### Locating the pressure at which AlGa2AsP2 (P3m1) attains a target lattice parameter a

Calculations with PBEsol (VASP 6.6.1) are used to find the pressure that brings the lattice parameter a of AlGa2AsP2 (P3m1) to 3.8722 Å, within 0.0040 Å. Calculations are available only at the following settings: 0, 2, 4 and 6 GPa.

The search starts at 0 GPa, giving 3.9018 Å. The current value is too high. Since pressure usually shortens the lattice parameters, the next run uses 4 GPa and gives 3.8429 Å. A straight line through the last two runs reaches the target at about 2.0 GPa. The nearest available setting, 2 GPa, gives 3.8709 Å. As this is within tolerance of the target value, no further runs are needed.